This search addresses the pressure at which BeAl (WC type) attains a volume per atom of 11.79 Å³ (tolerance 0.06 Å³), using SevenNet at the SevenNet-0 level. Only the settings 0, 4, 8, 12 and 16 GPa were accessible to the calculations.

The search is started at 0 GPa, where 12.73 Å³ is obtained. Because pressure lowers the volume per atom and the current value was too high, 8 GPa was chosen for the next run, giving 12.05 Å³. Linear estimation based on the last two runs gives a setting of about 11.1 GPa. The run at 12 GPa, the closest available, results in 11.75 Å³. With this value, the target of 11.79 Å³ is reached within the tolerance after three runs, and the search was stopped.